### Searching over the isotropic strain for a target volume per atom in C (diamond)

For C (diamond), which isotropic strain gives a volume per atom of 6.16 Å³, to within 0.07 Å³? Calculations with r2SCAN, run in the unnamed code, will tell us. The runs are restricted to -5.36, -1.7, 0 and +3.17 %, and no other settings can be used.

At −1.7 %, the first calculation gives 5.36 Å³. At this stage the value is too low. We know that a stretched lattice has more volume per atom, so we move to 0 % and obtain 5.64 Å³. A straight line through the last two runs reaches the target at about +3.2 %. The nearest available setting is +3.17 %, which gives 6.19 Å³. This is within the tolerance, so the search stops here.